# Finding the thickness of a film with (0001) faces that gives ZnSnO3 (R-3) a chosen minimum direct gap

The minimum direct gap of ZnSnO3 (R-3) is to be brought to 2.573 eV, within 0.050 eV, by choosing the thickness of a film with (0001) faces. WC calculations in SIESTA 5.4.2 are used. The geometries come from an earlier relaxation with PBE. The possible settings are 4.8, 9.5, 14.3 and 19.1 Å. Values between them were not calculated.

A first calculation at 9.5 Å yields 1.958 eV.

The result is too low. A second run at 4.8 Å shows the direction. It gives 2.543 eV.

This is within the tolerance, and the search ended.